**Mean nearest-neighbour distance among crystals of space group Fd-3m**

Problem: which of 8 crystals of space group Fd-3m has a mean nearest-neighbour distance of 1.79 Å, to within 0.01 Å? We calculate the mean nearest-neighbour distance with r2SCAN+D3(BJ)-ATM in the unnamed code, one candidate at a time.

For each candidate we already have the mean atomic mass, which is shown here.

| candidate | mean atomic mass (u) |
|---|---|
| Sn2Bi2O7 | 69.76 |
| Lu2Zr2O7 | 58.58 |
| Ge3N4 | 39.13 |
| TiO2 | 26.62 |
| Si3N4 | 20.04 |
| Sn2As2O7 | 45.39 |
| Lu2Ti2O7 | 50.70 |
| Lu2Hf2O7 | 74.45 |

In earlier work on crystals of space group Fd-3m, crystals with a higher mean atomic mass mostly had a larger mean nearest-neighbour distance. We rely on this trend, within crystals of space group Fd-3m, to pick the next candidate.

For Ge3N4, the first crystal we calculate, the mean nearest-neighbour distance is 1.92 Å. The value exceeds the target. Next is Si3N4, with a lower mean atomic mass, namely 20.04 u. The calculation gives 1.80 Å. This crystal matches the target of 1.79 Å, and the search ends after two runs.